We have 10 crystals that contain sulfur. We look for one with a density of 6.576 g/cm³, within 0.100 g/cm³. Each candidate is calculated separately with PET-OMat-S, using UPET. For every candidate we already know the mean atomic mass. The table gives it.

| candidate | structure | mean atomic mass (u) |
|---|---|---|
| CdCoC2S6 | R-3 | 38.77 |
| TiS | WC type | 39.96 |
| MgSnPbS3 | P3m1 | 74.40 |
| CdCu2SnS4 | I-42m | 60.81 |
| CsGaS2 | C2/c | 66.69 |
| TaVS8 | P422 | 48.84 |
| CdPb4SeS4 | Cm | 114.84 |
| Zn2TeS | P-4m2 | 72.60 |
| Ti3S2 | R32 | 41.54 |
| HgS | P6_3mc | 116.33 |

What do earlier results tell us? For crystals that contain sulfur, the density is mostly higher when the mean atomic mass is higher. We pick candidates with this in mind.

Start with CdPb4SeS4. Its density is 7.220 g/cm³. The value exceeds the target. Next is Zn2TeS, with a lower mean atomic mass, namely 72.60 u. The calculation gives 4.884 g/cm³. Too low. We move to a higher mean atomic mass and choose MgSnPbS3 (74.40 u). This gives 5.316 g/cm³. The results so far and the search rule place the wanted mean atomic mass between 74.40 u and 114.84 u. None of the untried candidates has a mean atomic mass in that range. The closest result was that of CdPb4SeS4, at 7.220 g/cm³. The search ends here after three runs.